Electronic permittivity of TiO2 (P4_2/mnm) as a function of biaxial strain in the (001) plane

Which biaxial strain in the (001) plane gives TiO2 (P4_2/mnm) an electronic permittivity of 7.90, within 0.01? This is found by calculation, with PBEsol in VASP 6.6.1. No setting other than -1, -0.5, 0, +0.5 and +1 % can be run.

A first run is made at 0 %. It gives 7.96.

That is too high, and one run does not show which way to go. A second run at +1 % gives 7.90.

This is close enough, and the search ends.